Goal: a minimum direct gap of 5.016 eV for CsRbMg2Cl6 (P-6m2), within 0.010 eV, by choice of biaxial strain in the (0001) plane. The runs are done with PBE in VASP. Only the settings -3, -2, -1 and 0 % are available for runs.

A first run at -3 % returns 5.137 eV. The first result, taken at an end of the range, was too high. This leaves only one direction open. Running with -1 % gives 5.045 eV.

A straight line through the last two runs reaches the target at about -0.4 %. The nearest available setting is 0 %, which gives 4.995 eV. The search ends without a setting inside the tolerance. The results for -1 % and 0 %, which are neighbours, enclose the target of 5.016 eV. Of these, 0 % comes closest with 4.995 eV. Drawing a straight line between them gives about -0.4 % for the target.